Target: a density of 7.837 g/cm³ for NiSnSe (P2_13), within 0.010 g/cm³. Calculations with PET-MAD-S 1.6 in UPET search over biaxial strain in the (111) plane. The search is limited to runs at -3, -2, -1 and 0 %.

A first calculation at 0 % yields 7.653 g/cm³.

Because stretching a crystal usually lowers its density, a value that is too low points to -2 %. That setting gives 7.840 g/cm³. That is close enough to 7.837 g/cm³, within tolerance, so no further run is made.